Which pressure gives CsGaSeO (Pmm2) the wanted lattice parameter c

This search looks for the pressure that gives CsGaSeO (Pmm2) a lattice parameter c of 7.246 Å, within 0.002 Å. Each run is a calculation with PBEsol in VASP 6.6.1. The calculations could be run only at 0, 0.5, 1 and 1.5 GPa.

The first run, at 0 GPa, gives 7.262 Å. The value stands too high at this point. Because pressure usually shortens the lattice parameters, the right move is clear. The search goes to 1 GPa. There it finds 7.233 Å.

A linear estimate from the last two runs puts the target near 0.55 GPa. We run at 0.5 GPa, the nearest setting. The result is 7.246 Å. The value at 0.5 GPa is 7.246 Å, close enough to 7.246 Å. The whole search needed three runs.